Biaxial strain in the (001) plane and the density of Ti4NbN5 (I4/m)

Calculations with r2SCAN in VASP show at which biaxial strain in the (001) plane the density of Ti4NbN5 (I4/m) comes to 5.893 g/cm³, within 0.030 g/cm³. We can compute results at -3, -1.5, 0, +1.5 and +3 %, and at no other setting.

First, a run at 0 %. It gives 6.013 g/cm³. The value so far is too high. It is known that stretching a crystal usually lowers its density. The next run therefore used +3 % and gave 5.749 g/cm³.

A linear estimate from the last two runs points to about +1.4 %. We run the closest setting, +1.5 %, and get 5.878 g/cm³. This is close enough to the target of 5.893 g/cm³. The search stops here.

Each run is listed in the table below, in sequence.

<table>
<tr><th>strain (%)</th><th>density (g/cm³)</th></tr>
<tr><td>0</td><td>6.013</td></tr>
<tr><td>3</td><td>5.749</td></tr>
<tr><td>1.5</td><td>5.878</td></tr>
</table>